Here the strain along [100] under uniaxial stress serves as the setting to be tuned. The goal is a band gap of 0.443 eV for AlGa2Sb3 (Imm2), within 0.001 eV, as calculated with PBEsol in VASP 6.6.1. Runs could be carried out at -3, -2, -1 and 0 % and at no other setting.

The initial setting is -2 %. It gives 0.408 eV. The value falls short of the target. A second setting, 0 %, is tried to see how the result responds. It gives 0.446 eV. The runs at -2 % and 0 % enclose the target. The intermediate setting -1 % gives 0.439 eV. No available setting gives a result within the tolerance. The target of 0.443 eV is bracketed by the neighbouring settings -1 % and 0 %. Of these, 0 % comes closest, with 0.446 eV. A straight line through the two results meets the target at roughly -0.4 %.